**Choosing the pressure that gives Mg3TeSeS (P3m1) a wanted lattice parameter c**

This search concerns Mg3TeSeS (P3m1) and its lattice parameter c. The target is 10.408 Å, with a tolerance of 0.006 Å. The setting to vary is the pressure, and the runs use PET-MAD-S 1.6+D3(BJ) in UPET. The available settings are limited to 0, 0.5, 1 and 2 GPa.

The first run is at 0 GPa. It gives 10.443 Å.

At this point the value is too high. The relevant fact is that pressure usually shortens the lattice parameters. This points to 0.5 GPa as the next setting. The run gives 10.408 Å. The result lies within the tolerance. The search took two runs in total.